The question here is which of 15 crystals that contain aluminium has a maximum zone-centre phonon frequency without LO shift of 626.93 cm⁻¹, within 20.00 cm⁻¹. The maximum zone-centre phonon frequency without LO shift is calculated with SevenNet-0 in SevenNet 0.13.0, one candidate at a time. Earlier calculations give the volume per atom for every candidate, as shown in the following table.

```
candidate     structure  volume per atom (Å³)
MnAl4Pt          I4/mmm                  16.3
AlCu2BS4            I-4                  16.4
SmMn2AlAs          I4mm                  17.1
Y3Al2InN6          P3m1                  15.7
AlGa3InSb5         Imm2                  31.4
AlCoNi             P3m1                  11.8
AlCo3Cu4           P3m1                  11.9
Al4Sb3As          P-43m                  28.4
TiAlBi2O6         Fm-3m                  11.9
Al5CoCuIrRu2         Pm                  13.1
ScAlIn2N4          Cmmm                  11.7
NbAlCo2          P4/mmm                  13.1
AlFeBi2O6            R3                  12.0
AlBP2             P-4m2                  15.8
Al2O3               R3m                   9.3
```

We rely on a trend seen in earlier results for crystals that contain aluminium. Those with a larger volume per atom mostly have a lower maximum zone-centre phonon frequency without LO shift. We start with Al4Sb3As. Its maximum zone-centre phonon frequency without LO shift is 315.02 cm⁻¹. Since the value falls short of the target, SmMn2AlAs was taken next because of its smaller volume per atom of 17.1 Å³. The result is 323.02 cm⁻¹. Too low. Moving to a smaller volume per atom, the search takes ScAlIn2N4, at 11.7 Å³, which returns 632.24 cm⁻¹. That matches the target of 626.93 cm⁻¹, so this crystal is the one sought.